Among 11 crystals that contain boron, one was sought with a band gap of 2.283 eV, within 0.100 eV. The BLYP calculations, run in SIESTA, took one candidate at a time. The structures used here had first been relaxed with PBE. Before the search, the mean atomic mass was on hand for all candidates:

```
candidate         mean atomic mass (u)
Sc3B5N8 (C2)                     18.81
ScBO3 (R-3c)                     20.75
BP (zinc blende)                 20.89
Y3In2BN6 (P4mm)                  49.27
ScAl2BN4 (Pm)                    20.72
Sc4InB2N7 (Cm)                   29.59
Fe3CoB4 (Pm)                     33.71
FeB (Pnma)                       33.33
FeBS3 (R-3c)                     32.57
In3B5N8 (C2)                     31.91
GaBO3 (R-3c)                     25.71
```

The choice of candidates drew on a pattern seen earlier in crystals that contain boron: where the mean atomic mass was higher, the band gap was mostly smaller.

The search began with Sc3B5N8, which gave 2.553 eV. The value was too high, pointing to a higher mean atomic mass. The next candidate, ScAl2BN4 with 20.72 u, gave 2.213 eV. The match was close enough to 2.283 eV, and the search among the crystals ended with this one.